Calculations with r2SCAN+rVV10 in VASP 6.6.1 were made to find at which pressure the Fermi velocity of TaS2 (R3m) would come to 2.737 ×10⁵ m/s, with a tolerance of 0.004 ×10⁵ m/s. Only the settings 0, 0.5, 1 and 2 GPa were open to calculation.

The value obtained in the first run, at 2 GPa, was 2.774 ×10⁵ m/s.

The first run used the extreme setting at one end of the available range, and its value was already too high. Only settings on one side of it could therefore bring the value down, and the next run used 1 GPa, which gave 2.735 ×10⁵ m/s. Since the value was within the tolerance, the search concluded, having required two runs in all.